Which of 11 crystals of space group C222 has a formation energy of -2.8430 eV/atom, within 0.1000 eV/atom? The formation energy is calculated for one candidate at a time, with PBEsol in Quantum ESPRESSO.

From earlier calculations, we already have the volume per atom for each candidate:

| candidate | volume per atom (Å³) |
|---|---|
| ZnBe2F6 | 15.0 |
| ZrHfTi2O8 | 12.7 |
| HfTi2TaSi4Ge4 | 15.2 |
| ZnPdPb8 | 27.2 |
| Al4Cu2AsPSe4 | 21.4 |
| Hf2TiSi6 | 15.2 |
| Ti2TaSi6 | 14.0 |
| HfTi3O8 | 12.0 |
| AgAuPb8 | 28.2 |
| Ga4Cu2AsPSe4 | 21.4 |
| Zr2TiGeO8 | 12.6 |

Among crystals of space group C222, a larger volume per atom mostly goes with a higher formation energy. Earlier results show this. We use it to pick the next candidate.

Candidate one is Al4Cu2AsPSe4. Its calculated formation energy is -0.5562 eV/atom.

That is too high. So a crystal with a smaller volume per atom comes next: HfTi3O8, whose volume per atom is 12.0 Å³. It gives -3.2552 eV/atom.

By a straight line through the last two points, the target needs a volume per atom near 13.4 Å³. Ti2TaSi6 is closest, at 14.0 Å³, and gives -0.6485 eV/atom.

Draw a straight line through the last two results. It reaches the target near a volume per atom of 12.3 Å³. The closest remaining candidate is Zr2TiGeO8 (12.6 Å³), which gives -2.9138 eV/atom.

This is close enough to -2.8430 eV/atom. The answer is Zr2TiGeO8, with -2.9138 eV/atom, after four runs.